The aim was to find the biaxial strain in the (001) plane at which CoNi3Si8 (Pmmm) has an in-plane stress of -3.280 GPa, to within 0.600 GPa, using PET-MAD-S 1.6 calculations in UPET. The available runs are restricted to -2, -1, +1 and +2 %, and intermediate settings were not computed.

The first run, at +2 %, gives 5.222 GPa. The value so far is too high, and since more stretching needs more tensile stress, the next run moved to +1 %, which gave 2.952 GPa. From a straight line through the two latest points, the target should lie at about -1.7 %. The closest setting, -2 %, gives -7.053 GPa. A linear estimate from the last two runs points to about -0.9 %. We used -1 %, as near to this as possible, and found -3.374 GPa. This is within the tolerance, which ends the search after four runs.

Taken together, the runs described above are shown in the table below in the sequence in which they were done.

| strain (%) | in-plane stress (GPa) |
|---|---|
| 2 | 5.222 |
| 1 | 2.952 |
| -2 | -7.053 |
| -1 | -3.374 |